**Which of the crystals of two elements has the volume per atom we want**

We have 12 crystals of two elements and want one whose volume per atom is 29.3 Å³, give or take 0.8 Å³. We calculate the volume per atom for one candidate after another with mBEEF in VASP. The table gives the mean atomic mass of each candidate, which we know from the start:

```
candidate           mean atomic mass (u)
Nb2C (CdI2 type)                    65.9
MgTe (P4_2/mnm)                     76.0
ZnSe (rock salt)                    72.2
ZrN (rock salt)                     52.6
ZnTe (zinc blende)                  96.5
VMo3 (Immm)                         84.7
FeO (rock salt)                     35.9
Nb2C (Pnnm)                         65.9
VRu (CsCl type)                     76.0
Ta2Ni (I4/mcm)                     140.2
AlN (rock salt)                     20.5
CdSe (zinc blende)                  95.7
```

If we look at earlier results for crystals of two elements, a higher mean atomic mass mostly comes with a larger volume per atom. We choose the next candidate with that in mind.

1. The first candidate is ZrN, which gives 11.9 Å³.
2. That lands too low. We choose ZnTe, which has a higher mean atomic mass of 96.5 u, and get 29.2 Å³.

Here we find it: this is the crystal we are after.